### Dependence of the lattice parameter c of GaCuSe2 (I-42d) on pressure

The pressure is varied until the calculated lattice parameter c of GaCuSe2 (I-42d) comes within 0.0090 Å of 10.8889 Å. All runs use PBEsol+U in VASP. Runs are restricted to the settings 0, 1, 2, 3 and 4 GPa.

At 0 GPa, the first run yields 11.0322 Å. At this stage the result was too high. It is known that pressure usually shortens the lattice parameters. Accordingly, the search moved to 1 GPa, where the calculated value was 10.9799 Å.

Drawing a straight line through the two latest results gives about 2.7 GPa for the target. The run is made at 3 GPa, the nearest available setting, and yields 10.8853 Å. This result lies within the tolerance, and the search ended.